**Selecting from crystals of two elements by their band gaps**

Among 12 crystals of two elements, we look for one whose band gap comes to 1.483 eV, allowing 0.200 eV. The band gap is obtained with r2SCAN0 in VASP, candidate by candidate. For the structures themselves, a prior relaxation with r2SCAN was used. For every candidate the mean atomic mass is known in advance. The values are given below.

```
candidate	structure	mean atomic mass (u)
AlN	rock salt	20.49
AlN	WC type	20.49
AlN	NiAs type	20.49
SnO2	I4_1/amd	50.24
LaN	P6_3/mmc	76.46
Al2Ru	Fddd	51.68
AlS	Pnnm	29.52
CoF2	P4_2/mnm	32.31
Si5Sn3	Pmm2	62.07
Si7Sn	I-42m	39.41
FeF2	P4_2/mnm	31.28
SnTe	rock salt	123.16
```

Earlier results for crystals of two elements show that those with a higher mean atomic mass mostly have a smaller band gap. This trend guides the choice of candidates. For SnO2, the first candidate, the calculation gives 4.507 eV. With the last value too high, Si5Sn3 is taken next, as its mean atomic mass (62.07 u) is higher. The calculation yields 1.082 eV. Drawing a straight line through the last two points, one expects the target at a mean atomic mass of roughly 60.68 u. The nearest remaining crystal is Al2Ru, with 51.68 u, which yields 1.349 eV. Here the target of 1.483 eV is met, and the crystal in question has been found after three runs.